Which of 12 crystals of space group Pmm2 has a Debye temperature of 336.97 K, within 10.00 K? The Debye temperature is calculated for one candidate at a time with PET-MAD-S 1.6 in UPET.

For each candidate, the volume per atom from earlier calculations is as follows.

| candidate | volume per atom (Å³) |
|---|---|
| Mg3Zn5Te8 | 30.36 |
| AlGaBiP | 25.75 |
| Mg3CdTe3Se | 32.24 |
| Ba2Li2AsP | 26.29 |
| Al3InSb2P2 | 25.92 |
| MgCdHg2Se4 | 28.64 |
| Al5InAs6 | 23.75 |
| Al5InP6 | 21.31 |
| GaIn5SbP5 | 26.09 |
| Sr2Li2AsP | 23.31 |
| Al2B4AsP5 | 14.58 |
| SrZr2PbS6 | 25.81 |

For crystals of space group Pmm2, earlier results indicate that the Debye temperature mostly falls as the volume per atom rises: a larger volume per atom usually means a lower Debye temperature. This informs the selection.

The first candidate, Mg3Zn5Te8, gives a Debye temperature of 206.76 K. Too low, so the search turns to a smaller volume per atom, choosing SrZr2PbS6 (25.81 Å³), which gives 237.37 K. Since the value is too low, Sr2Li2AsP follows, with its smaller volume per atom of 23.31 Å³. The result is 321.09 K. To raise the result, Al5InP6, with a smaller volume per atom of 21.31 Å³, is calculated next: 469.48 K. The results so far and the search rule place the sought crystal at a volume per atom between 21.31 Å³ and 23.31 Å³, but none of the remaining candidates falls in this range. The closest result, 321.09 K, was obtained for Sr2Li2AsP.